### Finding the pressure that gives TaRu2W (Pmmm) the right lattice parameter b

This search looks for the pressure that brings the lattice parameter b of TaRu2W (Pmmm) to 3.6138 Å, to within 0.0030 Å, using PET-OMat-S in UPET. Because runs can only be performed at 0, 5, 10, 15 and 20 GPa, the question comes down to choosing among these settings.

Starting at 0 GPa, the calculation returns 3.6410 Å. So far the result is too high. Physics offers a guide here: pressure usually shortens the lattice parameters. Following that hint, the next run uses 10 GPa and yields 3.6039 Å. A straight line through the last two runs reaches the target at about 7.3 GPa. The nearest available setting is 5 GPa, which gives 3.6213 Å. In the end no setting hits the mark. The neighbouring settings 5 GPa and 10 GPa give results that bracket the target of 3.6138 Å, yet neither falls within the tolerance. The closer of the two is 5 GPa, at 3.6213 Å, and a straight line between the two results would reach the target at roughly 7.2 GPa.